Identifying a crystal with a given mean nearest-neighbour distance among crystals that contain niobium

Objective: one of 9 crystals that contain niobium with a mean nearest-neighbour distance of 2.2410 Å, to within 0.0300 Å. Method: r2SCAN in VASP 6.6.1, one candidate per run.

The mean atomic mass of each candidate is known beforehand and listed below.

```
candidate   structure  mean atomic mass (u)
LuNbPb2O6      P4/mmm                  77.8
Hf2NbAlO8         I-4                  50.4
BaScNbSnO6        R3m                  49.0
TaNb3C4         Pm-3m                  63.5
Sr2NbRuO6        I4/m                  46.5
ScNbSi2O8       I-4m2                  26.8
TiNb2MoS8          Pm                  48.8
Nb15Al          Pm-3m                  88.8
Nb2V3Mo          R-3m                  72.4
```

Candidates are ordered using a trend found earlier for crystals that contain niobium, in which a higher mean atomic mass mostly goes with a larger mean nearest-neighbour distance.

The first calculation, for Nb2V3Mo, yields 2.6834 Å. Since the result is too high, the next candidate has a lower mean atomic mass. BaScNbSnO6, with 49.0 u, gives 2.1142 Å. From a linear fit to the last two results, the target corresponds to a mean atomic mass near 54.2 u. Hf2NbAlO8, at 50.4 u, is calculated next: 1.8879 Å. The rule of thumb fails for Hf2NbAlO8, showing that mean atomic mass is an incomplete guide. Further candidates are evaluated. To raise the result, I turned to TaNb3C4, which has a higher mean atomic mass of 63.5 u. Its result is 2.2387 Å. The crystal therefore matches the target of 2.2410 Å within tolerance, after four runs.